**Selecting from crystals that contain phosphorus by maximum zone-centre phonon frequency without LO shift**

Among 13 crystals that contain phosphorus, which has a maximum zone-centre phonon frequency without LO shift of 464.00 cm⁻¹, within 10.00 cm⁻¹? We calculate the maximum zone-centre phonon frequency without LO shift for one candidate after another with PET-OMAD-S in UPET 0.3.1. The mean atomic mass is already known for each candidate:

```
candidate,mean atomic mass (u)
Al8AsP7 (R3m),31.7
Al6P5N (P31m),27.6
Mg4PNCl2 (I-4m2),26.6
Ga6SbAsP4 (C222),61.6
Al2SbP (P-4m2),51.7
Nb3AsP2 (C2),69.3
Al4PN3 (P-43m),22.6
Ga4Bi2SbP (I-42m),106.2
Ca2TiGeP4 (I-4),40.6
CdPbSbP (R3m),118.1
Cd3Cu3P4 (P-43m),65.2
BaPbPI (Pmm2),125.6
Al2AsP (P2_13),40.0
```

The choice is guided by a trend seen in earlier results for crystals that contain phosphorus: a higher mean atomic mass mostly comes with a lower maximum zone-centre phonon frequency without LO shift. A first calculation, for Ga6SbAsP4, yields a maximum zone-centre phonon frequency without LO shift of 350.17 cm⁻¹. This is too low, so a crystal with a lower mean atomic mass is tried next: Al6P5N, whose mean atomic mass is 27.6 u. It gives 593.08 cm⁻¹. A linear estimate based on the last two runs points to a mean atomic mass of about 45.7 u. Ca2TiGeP4, at 40.6 u, is the nearest remaining choice and gives 401.14 cm⁻¹. Drawing a straight line through the last two points gives a target mean atomic mass of about 36.3 u. The candidate closest to this is Al2AsP, with 40.0 u. It yields 412.42 cm⁻¹. The result falls short of the target. We therefore choose Al8AsP7, whose mean atomic mass is lower (31.7 u), and obtain 463.58 cm⁻¹. The search therefore ends with this crystal.